Target minimum direct gap of GaInAsP (Pmn2_1): determination of the required biaxial strain in the (001) plane

For GaInAsP (Pmn2_1), the biaxial strain in the (001) plane giving a minimum direct gap of 0.150 eV within 0.009 eV is located with PBE calculations in Quantum ESPRESSO. Calculations can be carried out only at -2, -1, 0 and +1 %.

The calculation at 0 % yields 0.272 eV.

This is too high, and the direction is not yet known, so a second run is made at +1 %. It gives 0.156 eV. This result lies within the tolerance of the target value, so no further runs were made.